**Searching among crystals that contain magnesium for a target formation energy**

Which of these 14 crystals that contain magnesium has a formation energy of -2.040 eV/atom, give or take 0.100 eV/atom? We work through them one by one with vdW-DF-C09 runs in SIESTA 5.4.2. Below is the mean nearest-neighbour distance per candidate, as found in earlier calculations.

| candidate | structure | mean nearest-neighbour distance (Å) |
|---|---|---|
| Mg10GeBi | C2 | 3.088 |
| MgZnO2 | P4/mmm | 2.126 |
| Mg2Zn2CdSe5 | Imm2 | 2.536 |
| MgZnO2 | P3m1 | 1.983 |
| LiMg2Ga | Heusler | 2.881 |
| MgAg | CsCl type | 2.847 |
| MgIn2SiO6 | P-6m2 | 1.926 |
| LiMg2Ag | Heusler | 2.863 |
| CsKMgSe2 | P-4m2 | 2.984 |
| Mg2HfTiO6 | Fm-3m | 2.098 |
| MgAl2SiO6 | P-6m2 | 1.806 |
| MgGa2SiO6 | P-6m2 | 1.839 |
| MgSnO2 | P4mm | 2.068 |
| Mg10AlBi | C2 | 3.106 |

Earlier work on crystals that contain magnesium suggests a rule of thumb: where the mean nearest-neighbour distance is larger, the formation energy is mostly higher too. We follow it here.

Run 1 is LiMg2Ga, and the formation energy comes out as -0.192 eV/atom. Since the value exceeds the target, the next candidate is MgZnO2 (P3m1), whose mean nearest-neighbour distance is smaller at 1.983 Å. Its result is -2.212 eV/atom. Drawing a straight line through the two latest points suggests a mean nearest-neighbour distance near 2.059 Å. So next is MgSnO2 (2.068 Å): -1.973 eV/atom. This is the crystal we were looking for, found after three runs.